Out of 13 crystals that contain gallium, which one has a cohesive energy of 3.03 eV/atom, within 0.07 eV/atom? We calculate cohesive energy one candidate at a time with AFQMC in the unnamed code. The geometries come from an earlier relaxation with r2SCAN. Here's the mean atomic mass of each candidate, which we already know:

| candidate | mean atomic mass (u) |
|---|---|
| GaAs (wurtzite) | 72 |
| Ga2S3 (Imm2) | 47 |
| GaP (zinc blende) | 50 |
| GaN (rock salt) | 42 |
| Li3Al2GaO6 (Cm) | 20 |
| Ga2Te3 (Imm2) | 104 |
| GaAs (zinc blende) | 72 |
| GaAgSe2 (P-4m2) | 84 |
| GaAlN2 (P3m1) | 31 |
| LiGaO2 (R3m) | 27 |
| GaAgO2 (R-3m) | 52 |
| GaN (zinc blende) | 42 |
| Ga2Se3 (Imm2) | 75 |

Earlier results for crystals that contain gallium show that those with a higher mean atomic mass mostly have a lower cohesive energy. We can use that to guide the choice.

Starting with GaAs (wurtzite), the result is 3.39 eV/atom. Too high. Next is GaAgSe2, whose mean atomic mass is higher at 84 u, and it gives 3.26 eV/atom. The value being too high, the search turns to Ga2Te3, which has a higher mean atomic mass (104 u). Its calculated value is 2.98 eV/atom. So this is the crystal we were looking for.